This search looks for the biaxial strain in the (100) plane that brings the mean nearest-neighbour distance of Al5Rh2Ru3 (P4/mmm) to 2.5876 Å. A deviation of up to 0.0010 Å is accepted. All runs use SevenNet-0 in SevenNet. Runs were possible only at the settings -2, -1, 0, +1 and +2 %.

The starting point is 0 %. It gives 2.5975 Å. The value obtained so far is too high. Since stretching a crystal usually moves its atoms apart, the search moves to -1 %. This run gives 2.5919 Å. Fitting a straight line to the last two runs points to about -1.8 %. We take -2 % as the nearest option. The result is 2.5880 Å. This is close enough to the target value of 2.5876 Å. The search therefore ends.